The search covers 9 crystals that contain titanium and looks for a maximum lasting d-shell moment of 0.075 μB ± 0.008 μB. Each candidate gets its own PBEsol+DMFT calculation in w2dynamics. All structures were relaxed with r2SCAN before these calculations. The calculations assume a paramagnet at 600 K.

The maximum instantaneous d-shell moment of each candidate is known from earlier calculations and appears below.

```
candidate         structure  max. instantaneous moment of a d shell (μB)
BaTiSe3    cubic perovskite                                          1.5
Ti2WSi6                C222                                          1.6
Ti2VSiC4               P3m1                                          1.7
TiN                P6_3/mmc                                          1.4
Ti2TaWSi4              Pmm2                                          1.7
TiTaRu2             Heusler                                          1.6
TiO2                  Fd-3m                                          1.2
TiAlCo2              P4/mmm                                          1.6
TiMnAlPt              F-43m                                          1.8
```

The choice follows a trend seen in earlier results for crystals that contain titanium. Those with a larger maximum instantaneous d-shell moment mostly have a larger maximum lasting d-shell moment.

1. For TiMnAlPt, the first candidate, the calculation gives 0.144 μB.
2. That is too high, so the next candidate has a smaller maximum instantaneous d-shell moment: Ti2VSiC4, at 1.7 μB. It gives 0.240 μB.
3. Contrary to the guide, the result for Ti2VSiC4 drifts from the target. The maximum instantaneous d-shell moment is only part of the picture. Since the value is too high, we choose TiN, whose maximum instantaneous d-shell moment is smaller at 1.4 μB. Its result is 0.070 μB.

The result matches the target of 0.075 μB within the tolerance. This is the crystal the search looks for.